A target band gap among films that contain indium

Which of 11 films that contain indium has a band gap of 0.99 eV, within 0.06 eV? We calculate band gap for one candidate at a time, at the PBEsol level with VASP. The table below lists the mean nearest-neighbour distance of each candidate, known from earlier calculations.

| candidate | crystal structure | film | mean nearest-neighbour distance (Å) |
|---|---|---|---|
| In2Pd(010) | I4/mmm | 9.1 Å | 2.806 |
| ScInN2(100) | C2/m | 20.6 Å | 2.238 |
| Y2AlInN4(11-20) | P3m1 | 3.6 Å | 1.990 |
| In3SbP2(100) | I-4m2 | 4.3 Å | 2.537 |
| AlInTe3(0001) | R-3 | 6.5 Å | 2.759 |
| Al2In4Au3(111) | – | 11 Å, Al at the surface | 2.777 |
| Ga2In3Sb2As3(11-20) | R3m | 6.5 Å | 2.584 |
| AlGaIn3As5(11-20) | R3m | 8.4 Å | 2.515 |
| Ga2In3AsP4(010) | Imm2 | 8.1 Å | 2.437 |
| In2AuSn2(010) | Fmm2 | 9.7 Å | 2.991 |
| Al8In2O15(0001) | – | 11 Å, In at the surface | 1.844 |

For films that contain indium, earlier results show that a larger mean nearest-neighbour distance mostly goes with a smaller band gap. This trend guides the choice of the next candidate. First in line is ScInN2(100), with a band gap of 1.53 eV. A larger mean nearest-neighbour distance is needed, and AlGaIn3As5(11-20) (2.515 Å) is calculated next, returning 1.06 eV. The linear estimate for mean nearest-neighbour distance is about 2.556 Å. Of the remaining candidates, In3SbP2(100) (2.537 Å) is nearest and returns 1.01 eV. With this, the crystal sought is found after three runs.